Search for a specified band gap in crystals that contain lead

Which of 12 crystals that contain lead has a band gap of 0.654 eV, within 0.090 eV? We answer this by calculating the band gap of one candidate after another with PBE+D3(BJ) in GPAW.

For each candidate, the formation energy from earlier calculations is given below.

```
candidate,formation energy (eV/atom)
CdPbS2 (P-6m2),-0.38
ZrPbI2O2 (P4mm),-1.91
YPbPI2 (P-6m2),-0.64
CaPb2I6 (P3m1),-1.29
CdPbTe2 (P-6m2),-0.08
PbSO (P4/nmm),-0.32
Sr2SnPbF8 (P4mm),-3.08
MgSn2PbO4 (I4mm),-1.52
CdPbSe2 (P-6m2),-0.26
ZnPbTe2 (P6_3mc),-0.17
Si2GePb3Cl18 (R32),-1.11
MgPbI2O2 (Pmm2),-1.25
```

Earlier results for crystals that contain lead show that those with a higher formation energy mostly have a smaller band gap. This guides the choice of candidates.

As the first candidate, MgSn2PbO4 has a band gap of 1.695 eV.

The value is too high. We therefore turn to YPbPI2, whose formation energy is higher at −0.64 eV/atom, and obtain 0.708 eV.

This crystal meets the target, and no further candidates are examined.